At which share of O replaced by S does SiGeO4 (I-4) attain a Debye temperature of 369 K (tolerance 4 K)? This is addressed with MACE-MPA-0 calculations performed in MACE. Calculations are available only at the following settings: 25, 50, 75 and 100 %.

The search starts at 100 %, giving 278 K.

With the first result, obtained at the end of the range, lying below the target, the remaining candidates all lie on one side. 50 % follows and yields 344 K.

The linear estimate is 31 %. The nearest setting, 25 %, is calculated next and gives 366 K.

The target is met at 25 % with 366 K, after three runs in total.